Which of 14 crystals of three elements has a formation energy of −2.3670 eV/atom, within 0.0800 eV/atom? The formation energy is calculated with PBEsol in VASP 6.6.1, one candidate at a time. The mean nearest-neighbour distance of each candidate is known from earlier calculations. The values are listed below.

| candidate | mean nearest-neighbour distance (Å) |
|---|---|
| GaIn5As6 (Cm) | 2.58 |
| TiTa3C4 (Cmmm) | 2.20 |
| ZrPtGe2 (Pmc2_1) | 2.60 |
| Li4PH (I4_1/a) | 1.97 |
| BPO4 (P3_121) | 1.48 |
| CrWO6 (P4/mmm) | 1.83 |
| Ni2CuRu2 (C2/m) | 2.49 |
| AgAu2Pt3 (Amm2) | 2.77 |
| ZrVC2 (R-3m) | 2.16 |
| ZrTiN2 (Cm) | 2.13 |
| Mn2Fe2Co (I4mm) | 2.40 |
| InAgAu (R3m) | 2.86 |
| GaIn4N5 (Imm2) | 2.07 |
| CaIn2Te4 (I-4) | 2.85 |

The choice follows a trend seen in earlier results for crystals of three elements. Those with a larger mean nearest-neighbour distance mostly have a higher formation energy. ZrVC2 is calculated first. It gives −0.6306 eV/atom. Since the result is too high, BPO4 comes next. Its mean nearest-neighbour distance of 1.48 Å is smaller. The calculation gives −2.3911 eV/atom. This is the answer. BPO4 reaches −2.3911 eV/atom and meets the target after two runs.